## Setting the biaxial strain in the (001) plane for a given maximum zone-centre phonon frequency without LO shift of AlCu2BS4 (I-4)

This page records a search for the biaxial strain in the (001) plane that gives AlCu2BS4 (I-4) a maximum zone-centre phonon frequency without LO shift of 634.17 cm⁻¹, within 0.60 cm⁻¹. All runs were made with HSE06 in the unnamed code. The runs are restricted to -0.8, 0, +0.8 and +1.6 %.

A first run at 0 % gives 638.98 cm⁻¹. This lies above the target. To see which way to go, a second run is made at -0.8 %, which gives 642.29 cm⁻¹. Linear estimation from the last two runs points to about +1.16 %, so +0.8 % is used as the nearest setting. This yields 635.70 cm⁻¹. The last step went the right way but not far enough, so +1.6 % is tried next. It gives 632.59 cm⁻¹. The search ends without a setting inside the tolerance. Of the two neighbouring settings +0.8 % and +1.6 %, whose results enclose the target of 634.17 cm⁻¹, the closer one is +0.8 %, at 635.70 cm⁻¹. Linear interpolation between them places 634.17 cm⁻¹ at about +1.19 %.